We sought the strain along [100] under uniaxial stress at which the minimum direct gap of Ge2TeS (Cm) reaches 0.66 eV, within 0.01 eV, using PBE calculations in Quantum ESPRESSO. Runs can be carried out only at -2.4, -1.2, 0, +1.2 and +2.4 %, with no intermediate settings.

The first run, at 0 %, gives 0.72 eV.

With the value above the target and only one point available, we added a run at -1.2 %, which yields 0.69 eV.

According to a linear estimate from the last two runs, the target is reached at about -2.4 %. At -2.4 %, the closest available setting, we find 0.66 eV.

The value is within the tolerance, which ends the search.